Memo: which of the crystals that contain sodium meets the wanted band gap

The question is which of 12 crystals that contain sodium has a band gap of 4.46 eV, within 0.20 eV. I calculate the band gap with PBE0@PBE in GPAW, one candidate at a time. All structures used here had already been relaxed with PBEsol.

The table below gives the known mean atomic mass of each candidate.

| candidate | mean atomic mass (u) |
|---|---|
| NaClF2 (R-3m) | 24.11 |
| NaPCO (R3m) | 20.49 |
| NaNbO3 (cubic perovskite) | 32.78 |
| Na2BrCl (P4/mmm) | 40.33 |
| Na5InS4 (P2_1/m) | 35.80 |
| NaSbF6 (Fm-3m) | 32.34 |
| NaIO4 (I4_1/a) | 35.65 |
| Na2TaNbO6 (Pm) | 41.58 |
| BaNaP (P-62m) | 63.76 |
| K2NaGaAs2 (Ibam) | 53.46 |
| NaAgCl2 (Pmmn) | 50.44 |
| NaPF6 (Fm-3m) | 20.99 |

Earlier results for crystals that contain sodium show that those with a higher mean atomic mass mostly have a smaller band gap. This relation guides the choice among the candidates. I began with K2NaGaAs2. Its band gap comes out as 2.29 eV. Since the result is below the target, I picked a crystal with a lower mean atomic mass: Na2TaNbO6, at 41.58 u. It gives 4.68 eV. That is too high, so the next candidate should have a higher mean atomic mass. I chose NaAgCl2, whose mean atomic mass is 50.44 u. It gives 4.51 eV. This crystal meets the criterion, so I stopped after three runs.